The question addressed is at which share of La replaced by K the lattice parameter c of LaY (P3m1) reaches 11.973 Å, within 0.003 Å. This is answered by PBE calculations in the unnamed plane-wave code. Only the settings 0, 4.17, 7.14 and 12.5 % are available for the runs.

A first run was made at 4.17 %, giving 11.910 Å. The result is too low. Since one run does not show which way to go, a second run was made at 12.5 %, giving 11.982 Å. The target lies between the results at 4.17 % and 12.5 %, so 7.14 % was tried next. It gave 11.974 Å. This agrees with the target of 11.973 Å within the tolerance. The search is therefore completed, after three runs.